Let us find the biaxial strain in the (0001) plane at which ZnCu6Ge (P-6m2) reaches a density of 8.83 g/cm³, to within 0.02 g/cm³. We try settings one at a time, calculating each with GPAW at the PBEsol level. The available settings are limited to -1.6, -0.8, 0, +0.8 and +1.6 %.

At 0 %, the first calculation gives 8.93 g/cm³. So far the result is too high. Here it helps that stretching a crystal usually lowers its density. Following that, we move to +1.6 %, which gives 8.75 g/cm³.

Drawing a straight line through the last two points, we expect the target near +0.89 %. We run the closest setting, +0.8 %, and get 8.84 g/cm³. That meets the target: at +0.8 %, the value is 8.84 g/cm³, which is close enough to 8.83 g/cm³. The search took three runs.